## The biaxial strain in the (001) plane at which Zn3Cd2TeSe4 (Imm2) reaches a desired volume per atom

This search asks which biaxial strain in the (001) plane gives Zn3Cd2TeSe4 (Imm2) a volume per atom of 29.110 Å³, to within 0.070 Å³. Each step is a revPBE calculation in SIESTA. We can compute the crystal only at -3, -1.5, 0, +1.5 and +3 %.

At 0 %, the calculation returns 28.777 Å³.

So far the result is too low, and physics points the way: stretching a crystal usually gives it more volume. The search therefore tries +3 % and obtains 29.373 Å³.

A linear estimate places the target around +1.7 %. We take the nearest setting, +1.5 %, and obtain 29.089 Å³.

That is within the tolerance, so the search stops here.